## Biaxial strain in its plane required for a target mean nearest-neighbour distance in VPBr (single layer)

A target mean nearest-neighbour distance of 2.466 Å, with a tolerance of 0.001 Å, is set for VPBr (single layer). The required biaxial strain in its plane is located by calculations with MACE-MPA-0 in MACE. Only the settings -1, 0, +1 and +2 % are available for runs.

A value of 2.452 Å results from the initial run at -1 %.

The value obtained so far is too low. Since stretching a crystal usually moves its atoms apart, +1 % was run next, and 2.466 Å was obtained. With this, 2.466 Å is reached within the tolerance, and no further setting is tried.